At which pressure does the Young's modulus of Be (hcp) reach 343 GPa, within 2 GPa? We answer this with PBEsol calculations in VASP 6.6.1. The choice of setting is limited to 0, 1.5, 3, 4.5 and 6 GPa.

A first calculation at 6 GPa yields 369 GPa.

The search started at an end of the range. That result is too high. The remaining settings all lie on one side. We run 3 GPa next and obtain 351 GPa.

A linear estimate from the last two runs puts the target near 1.7 GPa. We run at 1.5 GPa, the closest setting, and get 343 GPa.

The result meets the target of 343 GPa within the tolerance. The search ends after three runs.